Matching a wanted minimum direct gap within crystals of three elements

The goal is a minimum direct gap of 3.13 eV, within 0.10 eV, found among 11 crystals of three elements. The minimum direct gap of each candidate is calculated in turn with mBJ in VASP. Relaxation of the structures was done separately, with r2SCAN+D3(BJ). The mean atomic mass of each candidate is known in advance and listed here.

| candidate | mean atomic mass (u) |
|---|---|
| ZnSnO2 (P4mm) | 54.02 |
| WTeSe (P6_3mc) | 130.14 |
| MgSnO2 (P4mm) | 43.75 |
| HfPtSe4 (P2/m) | 114.91 |
| AlB7N8 (Cm) | 13.42 |
| ZnH6C2 (P2_1/c) | 10.61 |
| InSbSe3 (R3m) | 94.70 |
| CdSnO2 (P4mm) | 65.78 |
| Al4Se3S (P3m1) | 47.11 |
| WMo3S8 (Pmm2) | 60.68 |
| BiSbS3 (Cm) | 85.38 |

For crystals of three elements, the mean atomic mass and the minimum direct gap have mostly moved in opposite directions in earlier results. So we pick candidates with that in mind. Candidate one is ZnH6C2, which gives 5.96 eV. The last result sits above the target. Next comes InSbSe3, with its higher mean atomic mass of 94.70 u, and it gives 0.92 eV. The linear estimate is a mean atomic mass of about 57.83 u. WMo3S8, whose mean atomic mass is 60.68 u, comes nearest and gives 1.58 eV. The value falls short, so we pick AlB7N8, with a lower mean atomic mass of 13.42 u. Its result is 3.79 eV. That is too high, so next is a crystal with a higher mean atomic mass. This is Al4Se3S, at 47.11 u, and it gives 3.05 eV. This is the crystal we were looking for, so the search stops here.